For GeSiC2 (P-4m2), the mean nearest-neighbour distance depends on the share of Si replaced by Sn. Runs with PET-OMat-S in UPET find the share of Si replaced by Sn that gives 2.0804 Å, within 0.0070 Å. The available settings are 0, 25, 50, 75 and 100 %. No other setting can be run.

Run 1 is at 0 %. It gives 1.9326 Å. The first run used a setting at one end of the range. Its value was too low. Only settings on one side remain. The next run uses 25 %. It gives 1.9549 Å. The value moved toward the target but did not reach it. So the run at 75 % goes further. It gives 2.0087 Å. The last step went the right way, but not far enough. The next run is at 100 %. It gives 2.0807 Å. This is close enough. The search stops. Interpolating between runs, the setting for exactly 2.0804 Å is about 99.9 %.